Looking for the biaxial strain in the (0001) plane that gives TiSi3C4 (P3m1) the wanted mean nearest-neighbour distance

Goal for TiSi3C4 (P3m1): find the biaxial strain in the (0001) plane at which its mean nearest-neighbour distance reaches 1.9132 Å, within 0.0007 Å. We calculate this with PBE in VASP. The available settings are limited to -0.8, 0, +0.8 and +1.6 %, and the answer must be sought among these.

At 0 % the first run comes out at 1.9200 Å.

-0.8 % is the next setting to try, since the current value is too high and stretching a crystal usually moves its atoms apart. It comes out at 1.9136 Å.

That matches 1.9132 Å within the tolerance. Search finished.